**Which strain along [0001] under uniaxial stress gives ZrN (NiAs type) the wanted density**

The goal is the strain along [0001] under uniaxial stress that brings the density of ZrN (NiAs type) to 7.264 g/cm³, with a tolerance of 0.005 g/cm³. The runs use r2SCAN in VASP. The search is limited to the settings -1, -0.5, 0, +0.5 and +1 %.

A first run at 0 % returns 7.240 g/cm³. Because stretching a crystal usually lowers its density, a result that is too low points to -1 % as the next setting. That run gives 7.286 g/cm³. A straight line through the last two runs reaches the target at about -0.52 %. The nearest available setting is -0.5 %, which gives 7.263 g/cm³. With the result inside the tolerance around the target of 7.264 g/cm³, the search finishes after three runs.

All runs described above appear in the table below, in the order in which they ran.

| strain (%) | density (g/cm³) |
|---|---|
| 0 | 7.240 |
| -1 | 7.286 |
| -0.5 | 7.263 |